Screening crystals of space group C2/m for a target minimum direct gap

Which of these 11 crystals of space group C2/m has a minimum direct gap of 1.6 eV, within 0.1 eV? The minimum direct gap is calculated with PBEsol in SIESTA, one candidate at a time. All calculations start from structures that had already been relaxed with r2SCAN.

Each candidate's mean atomic mass is already available, as listed here.

```
candidate  mean atomic mass (u)
ZrHfSn2S8                 63.63
Pb8TeSe7                 146.12
Mg5ZnO6                   23.57
MgZn4O5                   36.58
Sc2O3                     27.58
NbGaO4                    37.77
YIn4N5                    61.82
NbInO4                    45.29
YCu3Bi2O6                 66.12
NbAlO4                    30.65
CdBiS2Br                  93.08
```

In earlier results for crystals of space group C2/m, the ones with a higher mean atomic mass mostly had a smaller minimum direct gap. This serves as a guide for the search. The first candidate is NbInO4, and its minimum direct gap comes out as 3.7 eV. Since the result is above the target, a crystal with a higher mean atomic mass comes next. CdBiS2Br, at 93.08 u, gives 1.7 eV. So this is the crystal in question, and the search stops after two runs.